The question taken up next concerns Sb2TeSe2 (R3m): which shear strain between [11-20] and [0001] gives it a mean nearest-neighbour distance of 2.9006 Å, to within 0.0004 Å? It is settled by calculations with r2SCAN+D3(BJ) in VASP 6.6.1. Calculations are available at 0, +1.2, +2.4 and +3.6 % and at no other settings.

The first run, at 0 %, gives 2.9035 Å.

Too high a value from the first run, made at the end of the available range, leaves only one direction open. The next run therefore uses +1.2 % and gives 2.9008 Å.

Here the result agrees with the target of 2.9006 Å to within the tolerance, and the search closes after two runs.